Setting the volume per atom of MnCu2Sn (Ama2) by varying the strain along [100] under uniaxial stress

The task is to find the strain along [100] under uniaxial stress at which MnCu2Sn (Ama2) has a volume per atom of 13.99 Å³, to within 0.01 Å³. Each run uses PBEsol in VASP. Runs can only be done at 0, +0.5, +1 and +1.5 %. Nothing in between is available.

A first run at +1 % gives a value of 14.03 Å³. So far the result is too high. It is known that stretching a crystal usually gives it more volume. This points to +0.5 % as the next setting, and it gives 13.99 Å³. This meets the tolerance, which ends the search after two runs.